Finding the biaxial strain in the (0001) plane that gives Ba2LaTaO6 (R-3) a chosen volume per atom

The aim is a volume per atom of 16.399 Å³ for Ba2LaTaO6 (R-3), within 0.040 Å³, and the setting to vary is the biaxial strain in the (0001) plane. Each run is a PET-OMAD-S calculation in UPET 0.3.1. The runs I have available cover 0, +1.5, +3 and +4.5 % and nothing in between.

My first calculation is at 0 %. It gives 16.129 Å³. The current result is too low. I use the fact that stretching a crystal usually gives it more volume, so +1.5 % is the natural next step. It gives 16.415 Å³. This is near enough to 16.399 Å³, and the search is finished.